Determination of the share of La replaced by Ce at which LaIr3 (R-3m) attains a specified formation energy

For LaIr3 (R-3m), the share of La replaced by Ce is to be found at which the formation energy equals -0.508 eV/atom within 0.004 eV/atom. Runs are made with PBEsol in GPAW 26.7.0. No settings other than 0, 33.3, 66.7 and 100 % are available for runs.

The initial run is carried out at 0 % and gives -0.468 eV/atom. The first run was made at an extreme of the available settings, and the value obtained was too high. Only the settings on one side therefore remain, and 33.3 % is taken next. It gives -0.489 eV/atom. A linear estimate from the last two results places the target near 63 %. The closest setting available is 66.7 %, which yields -0.508 eV/atom. The result agrees with the target, -0.508 eV/atom, to within the tolerance. The search is therefore stopped.